# Minimum direct gap of K3I2Cl (P-3m1) and the biaxial strain in the (11-20) plane required for a given value

Calculations with PBE0 in PySCF are carried out at several values of the biaxial strain in the (11-20) plane until the minimum direct gap of K3I2Cl (P-3m1) lies within 0.010 eV of 5.573 eV. The crystal structures had previously been relaxed with r2SCAN. The settings open to calculation are restricted to -2.4, -1.2, 0, +1.2 and +2.4 %.

Starting at 0 %, one obtains 5.507 eV. Since the result is too low and its trend with the setting is not yet known, a further run follows at +1.2 %, with 5.422 eV. Linear estimation from the last two runs suggests -0.9 %. Taking the nearest available setting, -1.2 %, one obtains 5.540 eV. A linear estimate from the last two results places the target near -1.9 %. The closest setting that can be used is -2.4 %, which yields 5.571 eV. That result lies within the tolerance, and the search is complete.